Which of 13 crystals of three elements has a band gap of 1.7 eV, within 0.1 eV? The band gap is calculated for one candidate at a time with PBE in Quantum ESPRESSO. Structures had previously been relaxed with LDA. The mean atomic mass of each candidate is already known:

| candidate | structure | mean atomic mass (u) |
|---|---|---|
| TiGeO4 | Pmn2_1 | 31 |
| Pt2MoSi3 | Pmc2_1 | 95 |
| Ge3Sn4C | P-43m | 88 |
| Ti2TaRu3 | P4/mmm | 97 |
| Hf4SO7 | P1 | 72 |
| Mg3Zn5S8 | Pm | 41 |
| ZnGeN2 | Pna2_1 | 42 |
| Si2Ge3Sn | P3m1 | 65 |
| Al3InN4 | Pm-3m | 31 |
| Ca4P2O | I4/mmm | 34 |
| MgSnN2 | R3m | 43 |
| IrSbS | Pmn2_1 | 115 |
| Co2NiGe6 | P-3m1 | 68 |

For crystals of three elements, earlier results indicate that the band gap mostly falls as the mean atomic mass rises: a higher mean atomic mass usually means a smaller band gap. This informs the selection.

1. Calculation begins with Co2NiGe6, whose band gap is 0.0 eV.
2. Too low, so the search turns to a lower mean atomic mass, choosing TiGeO4 (31 u), which gives 1.8 eV.

This meets the target of 1.7 eV within the tolerance, so the crystal is the one looked for.